### Reaching a target mean nearest-neighbour distance in Ga8Te3Se5 (P3m1) by varying the biaxial strain in the (0001) plane

The question: at which biaxial strain in the (0001) plane does the mean nearest-neighbour distance of Ga8Te3Se5 (P3m1) reach 2.5434 Å, within 0.0020 Å? Calculations with rev-vdW-DF2 in VASP 6.6.1 answer it. Runs are available only at 0, +1.5, +3 and +4.5 %.

At +3 %, the first run yields 2.5311 Å. At this point the value is too low. A known fact helps here: stretching a crystal usually moves its atoms apart. It points the search toward +4.5 %. The value for +4.5 % is 2.5424 Å. This falls within the tolerance. No further runs are needed.